Among 12 crystals of space group P4/mmm, we look for one whose density comes to 5.4 g/cm³, allowing 0.2 g/cm³. The density is obtained with rSCAN in VASP 6.6.1, candidate by candidate. As a guide, the known mean atomic mass of each candidate is collected in the table that follows.

| candidate | mean atomic mass (u) |
|---|---|
| Sr2NbAlO6 | 39 |
| TaNbMo2 | 116 |
| TiAlCo2 | 48 |
| Fe2CoNi | 57 |
| Ba2ZrSnO6 | 58 |
| BaZrGa2O6 | 46 |
| LiGaO2 | 27 |
| Al2NiOs | 76 |
| ZrNb2Pb3O9 | 70 |
| Sr2FeNiO6 | 39 |
| LaYAl2O6 | 38 |
| YGaN2 | 47 |

Earlier results for crystals of space group P4/mmm show that those with a higher mean atomic mass mostly have a higher density. This trend guides the choice of candidates.

1. The first candidate is ZrNb2Pb3O9, whose density comes out at 8.4 g/cm³.
2. This is too high, so a crystal with a lower mean atomic mass comes next: LaYAl2O6, with 38 u. It gives 6.1 g/cm³.
3. Drawing a straight line through the last two points, one expects the target at a mean atomic mass of roughly 28 u. The nearest remaining crystal is LiGaO2, with 27 u, which yields 5.5 g/cm³.

The crystal sought is therefore this one, found within the tolerance of the target after three runs.